Setting the uniaxial stress of ZnSiN2 (R-3m) by adjustment of strain along [1-100] under uniaxial stress

The task is to determine the strain along [1-100] under uniaxial stress at which the uniaxial stress of ZnSiN2 (R-3m) reaches -7.61 GPa, within 1.00 GPa. This is addressed by calculations with PBEsol in Quantum ESPRESSO. Calculations are available only at the following settings: -3, -1.5, +1.5 and +3 %.

The search begins at +1.5 %, which gives 6.71 GPa.

At this stage the result is too high. It is known that more stretching needs more tensile stress. The search therefore moves to -3 %, where the value is -16.11 GPa.

A linear estimate from the last two runs places the target near -1.3 %. The run is therefore made at -1.5 %, the closest available setting, and gives -7.52 GPa.

The result is close enough to the target, and the search stops after three runs.

A summary of the runs, arranged in the order in which they were made, is given in the following table.

\begin{tabular}{lr}
\hline
strain (\%) & uniaxial stress (GPa) \\
\hline
1.5 & 6.71 \\
-3 & -16.11 \\
-1.5 & -7.52 \\
\hline
\end{tabular}